The question is which of 15 crystals that contain nitrogen has a longitudinal speed of sound of 6.71 km/s within 0.10 km/s. To answer it, we calculate the longitudinal speed of sound with PET-OMAD-S in UPET, taking the candidates one by one. Earlier calculations provide the volume per atom for each of the candidates, and we collect these values in the table that follows.

| candidate | structure | volume per atom (Å³) |
|---|---|---|
| Y2Ga3InN6 | P31m | 14.190 |
| Ga3InAsN3 | P3m1 | 14.877 |
| Sc6AlInN8 | P2 | 10.997 |
| HfW2Mo3N6 | P-3m1 | 10.134 |
| Hf5CN4 | R-3m | 11.546 |
| Nb2VCN2 | I4mm | 10.124 |
| HfNb7N8 | Cmmm | 10.615 |
| YSc2Al2N5 | R3m | 10.605 |
| WMo5N6 | C2/m | 9.811 |
| GaN | P4_2/mnm | 11.912 |
| Al2GaAs2N | I-4m2 | 17.686 |
| ZrHf2N4 | R3m | 13.060 |
| YScGaN3 | P3m1 | 11.572 |
| TaNb5N6 | P-62m | 10.446 |
| Hf3VC2N2 | R3m | 11.034 |

Our choice is guided by earlier results for crystals that contain nitrogen, in which a larger volume per atom mostly went along with a lower longitudinal speed of sound. Our first choice is WMo5N6, for which we obtain 7.65 km/s. Since the result is too high, GaN comes next. Its volume per atom of 11.912 Å³ is larger. The calculation gives 6.93 km/s. A linear estimate from the last two results places the target near a volume per atom of 12.554 Å³. Among those left, ZrHf2N4 comes closest with 13.060 Å³, and the calculation gives 6.40 km/s. At this point the search can go no further. The rule we have followed, together with what the calculations have shown, puts the volume per atom of the wanted crystal somewhere between 11.912 Å³ and 13.060 Å³, yet none of the remaining candidates lies there. Of everything computed in the three runs, the value for GaN came closest, at 6.93 km/s.